### Which of the crystals of space group C2 has the wanted volume per atom

Which of 9 crystals of space group C2 has a volume per atom of 28.08 Å³, within 0.60 Å³? The volume per atom is calculated with PBEsol in GPAW 26.7.0, one candidate at a time. The following table gives the known mean atomic mass for each candidate.

\begin{tabular}{lr}
\hline
candidate & mean atomic mass (u) \\
\hline
Zn2Si2AsP3 & 44 \\
ZrHfTi2Si6Ge2 & 57 \\
TeSe & 103 \\
Zn4SiGe3As8 & 69 \\
Cs2AlGaS4 & 61 \\
Si3CO8 & 19 \\
MgZn3Si4O12 & 26 \\
Zn4SiSn3As8 & 78 \\
Zn4SiPb3As8 & 94 \\
\hline
\end{tabular}

In crystals of space group C2, as earlier results show, the volume per atom is mostly larger where the mean atomic mass is higher. This points to which candidate to take.

1. Our first choice is Si3CO8, and its volume per atom is 11.70 Å³.
2. The result is below the target. We therefore turn to a crystal with a higher mean atomic mass, namely Zn4SiPb3As8 (94 u), and obtain 24.95 Å³.
3. Too low. A higher mean atomic mass should help, so the next candidate is TeSe, with a mean atomic mass of 103 u. It gives 27.70 Å³.

The search is therefore complete after three runs, and this crystal is the answer.